**The substitution energy of cadmium-doped crystals and the search for a match**

Among 12 cadmium-doped crystals, we seek one whose substitution energy is 4.618 eV, within 0.300 eV. Calculations with HSE06 in the unnamed code check the candidates one at a time. Past calculations have worked out the distance to the site's neighbours for each of these crystals. The table below collects them.

```
candidate	crystal structure	defect	mean distance to neighbours (Å)
ZnGeO3	R3c	Cd-doped, cell of 40 atoms	2.107
La2O3	P-3m1	Cd-doped, cell of 45 atoms	2.656
ZnCu2GeTe4	I-4	Cd-doped, cell of 32 atoms	2.790
Ga3InP4	Amm2	Cd-doped, cell of 32 atoms	2.500
Sc6In2O	Fm-3m	Cd-doped, cell of 36 atoms	3.178
MgGa2SiN4	I-42m	Cd-doped, cell of 40 atoms	2.167
Si2N2O	Cmc2_1	Cd-doped, cell of 40 atoms	2.120
InPd3	I4/mmm	Cd-doped, cell of 32 atoms	2.843
InCuTe2	I-42d	Cd-doped, cell of 32 atoms	2.830
Sc2AlSi2	P4/mbm	Cd-doped, cell of 30 atoms	2.685
MgIn7	Fm-3m	Cd-doped, cell of 32 atoms	3.339
TiAg	P4/nmm	Cd-doped, cell of 32 atoms	2.956
```

Earlier results for cadmium-doped crystals show a pattern. Those with a larger distance to the site's neighbours mostly have a lower substitution energy. This guides the choice of the next candidate.

1. Cd-doped Si2N2O comes first. It gives 9.614 eV.
2. Too high. Cd-doped Sc2AlSi2 has a larger distance to the site's neighbours, namely 2.685 Å, so it comes next. It gives 0.427 eV.
3. A linear estimate puts the ideal distance to the site's neighbours at about 2.427 Å. Among those left, Cd-doped Ga3InP4 is nearest with 2.500 Å. It gives 1.432 eV.
4. To bring the value up, we need a smaller distance to the site's neighbours. Cd-doped MgGa2SiN4 has 2.167 Å and gives 4.418 eV.

That is close enough to 4.618 eV. The search among the crystals ends here.